Goal: a transverse speed of sound of 2.430 km/s, within 0.100 km/s, among 14 crystals that contain yttrium. The transverse speed of sound comes from MACE-MPA-0 calculations in MACE, one candidate at a time.

The mean atomic mass of each candidate is already known and is listed below.

```
candidate           mean atomic mass (u)
YBiO4 (I4_1/amd)                    60.3
YInSeO (R3m)                        74.7
YScC3N6 (Cm)                        23.1
YTaSiGe (Pc)                        92.6
YRh (CsCl type)                     95.9
GdYCuO4 (Cmcm)                      53.4
YPtSn2 (P4/mmm)                    130.4
Gd2YO2 (I4/mmm)                     87.1
YTaZnRe (F-43m)                    130.4
YSc2InN4 (I-4m2)                    43.7
YAl3O6 (R3)                         26.6
Lu5YAl2N2 (I4/mmm)                 104.6
YAl3P2N2 (Cm)                       32.5
DyYN2 (P4/mmm)                      69.9
```

For crystals that contain yttrium, those whose mean atomic mass is higher have mostly had a transverse speed of sound that is lower, according to earlier results. That guides which candidate comes next. The first candidate is YInSeO, and its transverse speed of sound comes out as 2.155 km/s. Below target. The next choice is YBiO4, with a lower mean atomic mass of 60.3 u, giving 2.191 km/s. Too low, so I pick GdYCuO4, whose mean atomic mass is lower at 53.4 u. Its result is 2.953 km/s. Summary after three runs: the search found no crystal. With 2.430 km/s as the target, the search rule and the results in hand place the wanted mean atomic mass between 53.4 u and 60.3 u, and no remaining candidate has a value there. The closest result was 2.191 km/s, for YBiO4.